### Adjusting biaxial strain in the (001) plane to reach a target band gap in AlInAs2 (P-4m2)

Target for this search: a band gap of 1.41 eV for AlInAs2 (P-4m2), within 0.01 eV, set by choosing the biaxial strain in the (001) plane. The runs are done with G0W0@PBE in VASP 6.6.1. Relaxation of the structures had been done with PBEsol before this step. Runs are possible only at the following settings: -1, 0, +1 and +2 %.

At 0 %, the first result is 1.37 eV. That is too low, and one run does not show which way to go, so a second run follows at +2 %. It gives 1.29 eV. The linear estimate through the last two points is about -1.0 %. At -1 %, the nearest setting available, the result is 1.41 eV. Here the result falls within the tolerance around the target 1.41 eV, and the search ends.